## PtBi2 (Pa-3) and share of Bi replaced by Sb: a step-by-step search for a wanted density of states near the Fermi level

Our question is at what share of Bi replaced by Sb the density of states near the Fermi level of PtBi2 (Pa-3) reaches 0.407 states/eV per atom, allowing a tolerance of 0.008 states/eV per atom. To answer it, we run calculations with PBE in the unnamed code. Only 0, 12.5, 62.5, 87.5 and 100 % are available as settings for the runs, and any answer must be chosen from among them.

To get started, we calculate at 12.5 % and obtain 0.386 states/eV per atom. The value falls short of the target, but we need a second point to see the trend. At 87.5 % we obtain 0.235 states/eV per atom. From a linear estimate based on the latest two runs, the target should be reached at about 2 %. We choose 0 % as the nearest setting and obtain 0.406 states/eV per atom. That result is close enough to the target, 0.407 states/eV per atom, and the search ends after three runs.